# Finding a target effective hole mass in crystals of space group P3m1 that contain selenium

Which of 8 crystals of space group P3m1 that contain selenium has an effective hole mass of 0.388 mₑ, within 0.010 mₑ? We calculate the effective hole mass one candidate at a time with PBEsol in GPAW. The structures were relaxed beforehand with PBE.

For each candidate, the minimum direct gap is known from earlier calculations:

| candidate | minimum direct gap (eV) |
|---|---|
| MgCd3Te2Se2 | 0.3 |
| MgPb2SeS2 | 0.7 |
| ZnCd3Se4 | 0.4 |
| ZnCd5SeS5 | 0.6 |
| GePb2SeS2 | 0.4 |
| MgZn3Se4 | 1.2 |
| GeSn2Te2Se | 0.4 |
| Mg6TeSe2S3 | 1.3 |

Earlier results for crystals of space group P3m1 that contain selenium show that a larger minimum direct gap mostly goes with a larger effective hole mass. This guides the choice.

1. For MgPb2SeS2, the first candidate, the effective hole mass is 0.212 mₑ.
2. Below target. MgZn3Se4 has a larger minimum direct gap, 1.2 eV, and gives 0.275 mₑ.
3. This is too low, so we pick a crystal with a larger minimum direct gap: Mg6TeSe2S3, at 1.3 eV. It gives 0.474 mₑ.

Summary: no hit. Expected minimum direct gap: between 1.2 eV and 1.3 eV, based on the results and the search rule. Untried candidates in that range: none. Closest result: Mg6TeSe2S3, with 0.474 mₑ.